**A crystal of specified ionisation energy from films with (110) faces**

Among 10 films with (110) faces, one with an ionisation energy of 5.15 eV, within 0.09 eV, is sought. Candidates are calculated one at a time with r2SCAN in GPAW 26.7.0. The table lists the band gap of each candidate, as obtained in earlier calculations.

| candidate | crystal structure | film | band gap (eV) |
|---|---|---|---|
| CaC2(110) | I4/mmm | 8.1 Å | 1.9 |
| MgSnAs2(110) | I-42d | 8.6 Å | 1.1 |
| CdSnP2(110) | I-42d | 4.2 Å | 1.6 |
| RbNaF2(110) | P4/mmm | 7.9 Å | 5.2 |
| GaSb(110) | zinc blende | 13.0 Å | 0.7 |
| SnSe(110) | rock salt | 12.6 Å | 0.7 |
| TaRhO4(110) | I4_1md | 9.5 Å | 0.8 |
| SrSe(110) | rock salt | 6.6 Å | 1.6 |
| BeS(110) | zinc blende | 5.2 Å | 2.8 |
| Si2N2O(110) | Cmc2_1 | 9.4 Å | 4.3 |

The choice is guided by earlier results for films with (110) faces: where the band gap is larger, the ionisation energy is mostly higher as well.

The search starts with SrSe(110), whose ionisation energy comes out as 3.91 eV. Since the value is too low, the search moves to a larger band gap: Si2N2O(110) (4.3 eV), giving 6.90 eV. A straight line through the last two results puts the target at a band gap of about 2.7 eV. Of those left, BeS(110) comes nearest (2.8 eV) and gives 6.76 eV. Too high, hence a smaller band gap. CaC2(110), at 1.9 eV, gives 5.14 eV. With the result inside the tolerance of the target, this crystal is the one sought. The search took four runs.